# Finding the biaxial strain in the (010) plane that gives Cd3TeSe2 (Cmc2_1) a chosen strain normal to the plane

This section describes a search for the biaxial strain in the (010) plane that brings the strain normal to the plane of Cd3TeSe2 (Cmc2_1) to 1.100 %, within a tolerance of 0.200 %. All runs used PBEsol in SIESTA. The setting can take only the values -2, -1, +1 and +2 %, and no other values were available for the calculations.

The first run, at -2 %, gives 1.998 %.

At this point the value is too high. It is known that a crystal that is stretched in a plane usually gets thinner across it. Following this, we chose +1 %, which gives -1.012 %.

Fitting a straight line to the last two points gives an estimate of about -1.1 %. The next run is at the nearest available setting, -1 %, and gives 0.986 %.

With this, the target of 1.100 % is met within the tolerance, and the search is finished after three runs.

The following table gives the complete list of runs, kept in the order in which they were done.

```
strain (%)  normal strain (%)
-2                      1.998
1                      -1.012
-1                      0.986
```